# The minimum direct gap of Sc3GaN4 (P4/mmm) as a function of shear strain between [100] and [001]

This exercise finds the shear strain between [100] and [001] giving Sc3GaN4 (P4/mmm) a minimum direct gap of 1.948 eV, within 0.004 eV. All runs are PBE0 calculations in the unnamed code. These calculations start from structures relaxed with r2SCAN. The calculations can be set up for the following settings and no others: 0, +1.2, +2.4 and +3.6 %.

A first run at 0 % returns 1.963 eV. The first result, taken at an end of the range, was too high. This leaves only one direction open. Running with +2.4 % gives 1.919 eV. The linear estimate from the last two runs is about +0.8 %. We use the closest setting, +1.2 %, and get 1.949 eV. The result lies within the tolerance, and the target of 1.948 eV is met after three runs.